Target: a volume per atom of 15.87 Å³ for Pt5Mo (Cm), within 0.02 Å³. To get there, the biaxial strain in the (001) plane is changed and each run is calculated in MACE 0.3.16 with MACE-MPA-0. The available settings are 0, +1, +2 and +3 %, and no others can be run.

Starting at +3 %, the calculation gives 15.97 Å³. Stretching a crystal usually gives it more volume. With the value too high, that points to +1 % as the next setting. Result: 15.76 Å³.

On a linear estimate the target lies at about +2.0 %. The closest setting that can be run is +2 %: 15.87 Å³. That is within the tolerance of the target, so the search stops here.